Finding the biaxial strain in the (0001) plane that gives Al4GaInSb6 (P3m1) its target volume per atom

At which biaxial strain in the (0001) plane does the volume per atom of Al4GaInSb6 (P3m1) hit 31.77 Å³, within 0.06 Å³? We find out by running PBE calculations in Quantum ESPRESSO. We can run the calculations at -0.8, 0, +0.8 and +1.6 % and at no other settings.

Our first run is at 0 %. It comes out at 31.01 Å³. So far the result is too low. We know that stretching a crystal usually gives it more volume, so that points to +0.8 % as the next setting. It gives 31.40 Å³. From the last two runs, a linear estimate lands at about +1.56 %. The closest setting we can use is +1.6 %. Result: 31.78 Å³. The search ends here, since this is within the tolerance. Total: three runs.